We want the share of Se replaced by S at which GeSe (Pnma) has a density of 5.086 g/cm³, give or take 0.060 g/cm³. I used r2SCAN+rVV10 in the unnamed code to find it. The settings available to me are 0, 25, 50, 75 and 100 %, and nothing in between.

Starting at 75 %, I got 4.448 g/cm³. That lies below the target. A second run at 50 % was needed to find the direction. It gives 4.753 g/cm³. Drawing a straight line through the last two points puts the target near 23 %. The nearest setting I can use is 25 %. It gives 5.045 g/cm³. That result meets the target within the tolerance. No further runs are needed.

For reference, this is the full list of runs in order.

| share replaced (%) | density (g/cm³) |
|---|---|
| 75 | 4.448 |
| 50 | 4.753 |
| 25 | 5.045 |